We search 14 crystals that contain sulfur for a band gap of 2.24 eV. The tolerance is 0.05 eV. Candidates are calculated one after the other with GLLB-SC in GPAW. Before these calculations, all structures had been relaxed with PBE+D3(BJ).

The known mean atomic masses of the candidates are as follows.

| candidate | structure | mean atomic mass (u) |
|---|---|---|
| ZrPtS4 | P3m1 | 69.1 |
| W3TeS5 | Cm | 93.3 |
| WMo2Se3S3 | Cm | 78.8 |
| Sn2Se3S | Pm | 84.4 |
| Mo4TeSe6S | Pm | 84.8 |
| Hf3SnS8 | P2/m | 75.9 |
| SnSeS | P1 | 76.6 |
| WS3 | P-42_1m | 70.0 |
| As4Se3S3 | Cm | 63.3 |
| GeS2 | P4_2/nmc | 45.6 |
| PtSn2S6 | P-3m1 | 69.4 |
| Hf2Se3S | P3m1 | 104.3 |
| SiS2 | Ibam | 30.7 |
| Ga3InS4 | P3m1 | 56.5 |

For crystals that contain sulfur, mean atomic mass and band gap mostly move in opposite directions in earlier results. A higher mean atomic mass therefore suggests a smaller band gap.

1. First, Mo4TeSe6S: the band gap is 0.97 eV.
2. Below the target, the search moves to a lower mean atomic mass and takes Ga3InS4 (56.5 u). This gives 2.16 eV.
3. Since this is too low, a crystal with a lower mean atomic mass is taken next: GeS2, with a mean atomic mass of 45.6 u, which gives 2.22 eV.

This is the crystal sought. In total, three runs were made.